**Finding the strain along [11-20] under uniaxial stress that gives NbN (WC type) a chosen density**

The question: at which strain along [11-20] under uniaxial stress does the density of NbN (WC type) reach 8.317 g/cm³, within 0.007 g/cm³? Calculations with r2SCAN in VASP 6.6.1 answer it. Only the settings -3, -2, -1 and 0 % are open to us.

At 0 %, the first run yields 8.174 g/cm³.

So far the value is too low. We know that stretching a crystal usually lowers its density. The search therefore moves to -1 %. The result is 8.220 g/cm³.

By a linear estimate, the target lies at about -3.1 %. The nearest setting available is -3 %, which yields 8.320 g/cm³.

This meets the target within the tolerance. The search took three runs.